Search over share of In replaced by Al for a target mean nearest-neighbour distance in In4AsP3 (I2_12_12_1)

At which share of In replaced by Al does the mean nearest-neighbour distance of In4AsP3 (I2_12_12_1) reach 2.398 Å, within 0.005 Å? Calculations with PBE in VASP 6.6.1 answer this. At settings other than 0, 12.5, 62.5, 87.5 and 100 %, no runs can be done.

Starting at 0 % yields 2.594 Å.

With the first run at a limit of the range and its value too high, the remaining choices all lie on one side. The run at 12.5 % yields 2.536 Å.

Drawing a straight line through the last two points puts the target near 42 %, so 62.5 % comes next and gives 2.440 Å.

By a linear estimate, the target lies at about 84 %. Running at the nearest setting, 87.5 %, yields 2.410 Å.

Following a straight line through the last two runs leads to about 98 %. At 100 %, nearest to that, the result is 2.398 Å.

The target of 2.398 Å is met within the tolerance, and the search is complete after five runs.